## Picking a candidate from crystals that contain gold with a given basal-plane Drude plasma energy

The question is which of 11 crystals that contain gold has a basal-plane Drude plasma energy of 6.27 eV, within 0.10 eV. The basal-plane Drude plasma energy is calculated with PBEsol in the unnamed plane-wave code, one candidate at a time. For each candidate, the Fermi velocity is known from earlier work. The table lists them.

```
candidate	structure	mean Fermi velocity (×10⁵ m/s)
AuPdSiSb	P3m1	8.346
HfAu2	I4/mmm	3.018
InNiAuSn	P3m1	7.635
NiAuSnSb	P3m1	7.289
AgAu3	I4/mmm	12.222
La2CuAu	P4/mmm	4.084
GaAuPdSb	P3m1	8.461
AuRu	WC type	3.265
InAuPdSb	P3m1	8.458
AuIr	WC type	3.234
AuSn	NiAs type	11.392
```

Looking at earlier results for crystals that contain gold, the ones with a higher Fermi velocity mostly show a higher basal-plane Drude plasma energy, so the Fermi velocity serves as a guide in the choice.

I started with NiAuSnSb, which gives 6.51 eV. Too high. A lower Fermi velocity should help, so AuRu is next, with a Fermi velocity of 3.265 ×10⁵ m/s, and it gives 6.31 eV. So this crystal is the one, found after two runs.